Among 10 films with (11-20) faces, the question is which has an electron affinity of 3.756 eV, within 0.040 eV. To answer it, candidates are calculated in turn with PBE+D4 in CP2K 2026.2. Before these calculations, the structures had been relaxed with another method, PBEsol. Previous calculations provide the band gap of each candidate. They are listed in the table below.

```
candidate        crystal structure   film  band gap (eV)
GaInSb2(11-20)                 R3m  8.9 Å           0.67
BaCa2S3(11-20)               P-3m1  4.1 Å           2.88
AlGaPN(11-20)                 P3m1  5.3 Å           1.08
GaBP2(11-20)                  P3m1  3.5 Å           1.29
GaAs(11-20)               wurtzite  8.0 Å           1.44
CdZnS2(11-20)                 P3m1  5.9 Å           2.37
InCuO2(11-20)             P6_3/mmc  5.0 Å           0.20
GaIn4As5(11-20)                R3m  8.5 Å           0.96
Zn2SeS(11-20)                 P3m1  5.8 Å           2.60
LiAgF2(11-20)             P6_3/mmc  4.4 Å           2.07
```

To choose among the candidates, we use what earlier results for films with (11-20) faces show: a larger band gap mostly comes with a smaller electron affinity.

First calculated is AlGaPN(11-20), and the result is 4.395 eV. The value is too high. A larger band gap should help, so LiAgF2(11-20) (2.07 eV) is next. Its result is 4.148 eV. Because this is too high, we try Zn2SeS(11-20), which has a larger band gap (2.60 eV), and obtain 3.460 eV. A straight line through the last two results puts the target at a band gap of about 2.37 eV. Of the candidates left, CdZnS2(11-20) comes nearest (2.37 eV), and it gives 3.754 eV. The search ends with this crystal, after four runs.